The task is to find which of 10 point defects in crystals that contain barium has a maximum gap near the Fermi level of 3.46 eV, within 0.10 eV. The maximum gap near the Fermi level is calculated for one candidate at a time, with PBEsol in the unnamed code.

Earlier calculations give the distance to the site's neighbours for every candidate. They are listed below.

```
candidate,crystal structure,defect,mean distance to neighbours (Å)
Ba2ZnAsN,P2_1/m,"Al-doped, cell of 40 atoms",1.804
BaTi2PbO6,I4mm,"N-doped, cell of 40 atoms",2.007
Ba2In2O5,Ima2,"S-doped, cell of 36 atoms",2.422
BaAl2Se2S2,Cccm,"O-doped, cell of 28 atoms",1.788
Ba2ZrTiO6,Fm-3m,"Nb-doped, cell of 40 atoms",1.991
BaGeB2O6,R-3,12.5% Al,1.769
BaSrZr2O6,I-42m,"Hf-doped, cell of 40 atoms",2.082
BaAu2SnS4,C222_1,"In-doped, cell of 32 atoms",2.488
BaCuSi2P3,P2_1/m,"Pb-doped, cell of 28 atoms",2.629
BaIn2O4,P2_1/m,"Ga-doped, cell of 28 atoms",2.078
```

Within point defects in crystals that contain barium, the maximum gap near the Fermi level is mostly smaller where the distance to the site's neighbours is larger. This rule from earlier results directs the search.

The search starts with Al-doped Ba2ZnAsN. The result is 0.56 eV.

The result is too low. So the search turns to a smaller distance to the site's neighbours. The choice is BaGeB2O6 with 12.5% Al, at 1.769 Å. Its result is 3.97 eV.

Too high a value calls for a larger distance to the site's neighbours. The next candidate is O-doped BaAl2Se2S2, at 1.788 Å. The result is 3.17 eV.

This search found no crystal that meets the target of 3.46 eV. After three runs, the expected distance to the site's neighbours lies between 1.769 Å and 1.788 Å. None of the candidates not yet tried has a value there. The closest result came from O-doped BaAl2Se2S2, at 3.17 eV.